Calculations with r2SCAN in the unnamed plane-wave code were made for one candidate after another, to find among 13 crystals that contain copper one with a density of 5.785 g/cm³ within 0.200 g/cm³. The mean atomic mass was already known for every candidate, as listed below.

```
candidate            mean atomic mass (u)
Al5CuWMo (P4/mmm)                   59.78
BaSrCuO3 (Pmmn)                     56.08
Al4CuPt (R-3m)                      61.09
BaLaCu2O6 (P4/mmm)                  49.93
Y2CuO4 (I4/mmm)                     43.62
Al3NiCu (P3m1)                      40.64
Cu2PtRh (P4/mmm)                   106.27
Sr4MnCuO6 (C2/m)                    47.08
CuInS2 (P-4m2)                      60.62
Cd3Cu2Sn3O8 (C2)                    59.28
KCuO (I4/mmm)                       39.55
InCu2 (cubic Laves)                 80.64
InCuSeS (Pm)                        72.35
```

In earlier results for crystals that contain copper, those with a higher mean atomic mass had mostly shown a higher density. The candidates were selected on this basis.

The first candidate was Cd3Cu2Sn3O8, with a density of 6.712 g/cm³. The value lay above the target. BaLaCu2O6, with a lower mean atomic mass of 49.93 u, was calculated next and gave 7.051 g/cm³. BaLaCu2O6 did not follow the expected trend. Its result lay further from the target, showing that more than the mean atomic mass mattered, and the search continued from there. A result that high called for a lower mean atomic mass. The next candidate, Al3NiCu, with a mean atomic mass of 40.64 u, gave 4.825 g/cm³. The linear estimate from the last two results pointed to a mean atomic mass of about 44.65 u, and Y2CuO4, whose mean atomic mass was 43.62 u, came closest of the remaining crystals. It gave 5.900 g/cm³. This crystal was the one sought, and no further candidates were examined.